Task: find the pressure at which the lattice parameter a of Bi2S2O (P4/nmm) reaches 3.923 Å, within 0.004 Å. Each run calculates the lattice parameter a with r2SCAN+D3(BJ) in VASP. Only the settings 0, 2, 4 and 8 GPa are available for runs.

The search starts at 4 GPa with a result of 3.905 Å.

The value is too low, and pressure usually shortens the lattice parameters. The next setting is therefore 0 GPa, with a result of 3.947 Å.

The linear estimate from the last two runs is about 2.3 GPa. The next run uses the nearest available setting, 2 GPa, and gives 3.925 Å.

This is within the tolerance, so the search ends.